Which biaxial strain in the (001) plane gives Mg6Te5Se (Cmmm) a minimum direct gap of 0.40 eV within 0.01 eV? Runs with PBEsol in VASP 6.6.1 answer this. Calculations can be run at 0, +0.8, +1.6 and +2.4 % and at no other settings.

Starting at 0 %, the result is 0.59 eV. The first run used the extreme setting, and its value was too high, so only settings on one side remain. Next is +0.8 %, giving 0.52 eV.

The last two runs, joined by a straight line, put the target near +2.17 %. At +2.4 %, the closest setting available: 0.41 eV. The search is complete after three runs, as this result lies within tolerance.